Our target is a density of 5.810 g/cm³, with a tolerance of 0.200 g/cm³, somewhere among 11 crystals of space group P2_1/m. We calculate the candidates one by one with SevenNet-0+D3(BJ) in SevenNet 0.13.0.

For every candidate, the mean atomic mass is known beforehand and given below.

| candidate | mean atomic mass (u) |
|---|---|
| SbAsO4 | 43 |
| ZrHfO4 | 56 |
| HfTiN2Cl2 | 54 |
| MgZn2O3 | 34 |
| BaTeO3 | 63 |
| BiSbS3 | 85 |
| Sr2ZnBiP | 96 |
| Bi2BrClO2 | 94 |
| CaMgCd2Cl8 | 48 |
| NaAsH4O5 | 17 |
| ZrS3 | 47 |

Among crystals of space group P2_1/m, a higher mean atomic mass has mostly gone with a higher density in earlier results, and the search uses this to choose the next candidate.

We start with ZrS3, which gives 3.889 g/cm³. That is too low, so the next candidate has a higher mean atomic mass: BiSbS3, with 85 u. It gives 5.835 g/cm³. Since this matches 5.810 g/cm³ within the tolerance, the search ends with this crystal.